The band gap of 12 crystals that contain sulfur is calculated one by one with SCAN in VASP until one comes within 0.10 eV of 2.73 eV. The calculations start from structures that had been relaxed beforehand with LDA.

The mean atomic mass of each candidate is already known and is listed below.

```
candidate   structure  mean atomic mass (u)
YAuS2O8          Amm2                    40
Pb4Te2SeS        C2/m                   149
LiVS2           P-3m1                    31
Zn2GeS4         I-42m                    47
HgS            P6_3mc                   116
IrSbS          Pmn2_1                   115
CdFeSb2S2          Pm                    79
Zn2GeSe2S2       Fmm2                    61
MgZn2S3            Cm                    42
CdS         rock salt                    72
YAgS2O8          Amm2                    32
Hg4SeS3          P3m1                   122
```

Since earlier results for crystals that contain sulfur show that those with a higher mean atomic mass mostly have a smaller band gap, the mean atomic mass of each candidate offered a guide to where its band gap would lie.

The first result is that of Hg4SeS3: 0.00 eV. This is below the target, and YAgS2O8 is chosen next for its lower mean atomic mass of 32 u. It yields 3.21 eV. A straight line through the last two results puts the target at a mean atomic mass of about 45 u. Of the candidates left, Zn2GeS4 comes nearest (47 u), and it gives 2.74 eV. The crystal therefore meets the condition, and no further candidates need to be checked.